The exercise asked at which share of Ti replaced by Hf the lattice parameter c of Ti3NiSi4 (Pm) reached 5.9316 Å, within 0.0400 Å. Calculations with PBEsol in VASP were used to answer it. Only 0, 33.3, 66.7 and 100 % were open to calculation, so the answer had to be chosen from among these values.

The search started with a run at 33.3 %, which gave 6.5052 Å. As the first value was too high and its trend unknown, a second run was made at 100 %, which gave 6.7066 Å. That step moved away from the target, so we turned to 0 %, on the other side, and obtained 5.9074 Å. This was within the tolerance of the target, and the search ended after three runs.